Biaxial strain in the (001) plane needed for a given volume per atom of Ga3AlAs4 (P-4m2)

This search looks for the biaxial strain in the (001) plane at which Ga3AlAs4 (P-4m2) has a volume per atom of 23.400 Å³, within 0.040 Å³. Each run uses PBE in the unnamed code. Runs are available only at -1, 0, +1 and +2 %.

The search starts at +1 %. The result is 23.917 Å³. So far the result is too high. Because stretching a crystal usually gives it more volume, the search moved to 0 %. That run gave 23.652 Å³.

From a straight line through the last two runs, the target lies at about -1.0 %. At -1 %, the nearest setting, the result is 23.381 Å³. No further runs are needed. The tolerance is met.